At which biaxial strain in the (10-10) plane does Mg2Zn5O7 (R3m) have a mean nearest-neighbour distance of 1.9778 Å, within 0.0005 Å? To be answered by r2SCAN calculations in VASP. Runs are available only at -0.5, 0, +0.5 and +1 %.

Initial setting 0 %, result 1.9720 Å. Value so far is too low. Since stretching a crystal usually moves its atoms apart, the next setting is +1 %, which gives 1.9777 Å. The result is close enough to 1.9778 Å. Search ends.